Using HSE06@PBE in GPAW 26.7.0, we calculate the minimum direct gap of 10 crystals of space group Cm that contain sulfur one at a time until we find one that reaches 2.75 eV within 0.06 eV. Before these calculations were made, the crystal structures had been relaxed with a different method, r2SCAN.

We already know the mean atomic mass of all the candidates, and it is given in the following table.

| candidate | mean atomic mass (u) |
|---|---|
| Cd5SnSeS5 | 77 |
| Ge2BiSbS5 | 71 |
| Tl3AsSe2S | 125 |
| MgPb4Se2S3 | 111 |
| Zn2TeS | 73 |
| ZnHgS2 | 83 |
| Al3GaS6 | 34 |
| MgCd2HgS4 | 72 |
| Mg3ZnCd2Se3S3 | 58 |
| ZnBeTeS | 59 |

Within crystals of space group Cm that contain sulfur, earlier results show that a smaller minimum direct gap is mostly found together with a higher mean atomic mass, and we let this guide the choice.

For the first candidate, Zn2TeS, the minimum direct gap comes to 1.36 eV.

Since the value is too low, the search turns to a lower mean atomic mass, choosing Al3GaS6 (34 u). It gives 2.77 eV.

With this result inside the tolerance, we have found the crystal we were looking for.